# The strain along [110] under uniaxial stress that gives YN (rock salt) a chosen volume per atom

The search varies the strain along [110] under uniaxial stress until the volume per atom of YN (rock salt) matches 14.794 Å³ within 0.010 Å³, using PBE in Quantum ESPRESSO. Runs are possible at -1.6, -0.8, 0, +0.8 and +1.6 % only.

Starting at 0 %, the calculation gives 14.752 Å³. The current value is too low. It is known that stretching a crystal usually gives it more volume. This points the search to +0.8 %, and the run there gives 14.824 Å³. Between the neighbouring settings 0 % and +0.8 % the result passes 14.794 Å³, yet neither setting reaches the tolerance. The search reports +0.8 % as the closest, with 14.824 Å³, and estimates from a straight line that the target lies at about +0.47 %.